# Search over share of N replaced by C for a chosen volume per atom of Hf2Ti2NbN5 (Imm2)

For Hf2Ti2NbN5 (Imm2), the share of N replaced by C is sought at which the volume per atom comes to 10.934 Å³ (within 0.030 Å³). Calculations with r2SCAN in the unnamed code were used for this. It should be kept in mind that calculations are possible at 0, 40, 60, 80 and 100 % and at no other settings.

At 0 %, a value of 10.665 Å³ is obtained.
A result that is too low at the edge of the range leaves only one direction open. Accordingly, 40 % was chosen next, giving 10.927 Å³.
This falls within the tolerance, so the search is complete after two runs.